Calculations with GFN1-xTB in tblite 0.8.0 were used to find the pressure giving Al4GaP5 (Imm2) a lattice parameter b of 19.6310 Å, within 0.0090 Å. Runs were possible only at the following settings: 0, 0.5, 1 and 1.5 GPa.

The search began at 0 GPa, which gave 19.6963 Å. The value so far was too high. Since pressure usually shortens the lattice parameters, the next run used 1 GPa, which gave 19.6030 Å. The last two runs, joined by a straight line, met the target near 0.70 GPa. The next run used 0.5 GPa, as near as was available, and gave 19.6487 Å. No setting met the tolerance. The target of 19.6310 Å lay between the results for the neighbouring settings 0.5 GPa and 1 GPa, but neither was close enough. The closer of the two was 0.5 GPa, with 19.6487 Å. A straight line between the two results reached the target at about 0.69 GPa.